The task is to find the strain along [110] under uniaxial stress at which CdCu2SiTe4 (I-42m) has a minimum direct gap of 0.43 eV, to within 0.01 eV. Calculations with PBE, run in GPAW, are used for this. Before these calculations, the structures had been relaxed with a different method, PBEsol. Calculations are available only at the following settings: 0, +0.8, +1.6 and +2.4 %.

We begin at +0.8 %, which yields 0.40 eV. With the value below the target and no trend yet known, the next run is at 0 %. It yields 0.43 eV. This agrees with the target of 0.43 eV to within the tolerance, which ends the search after two runs.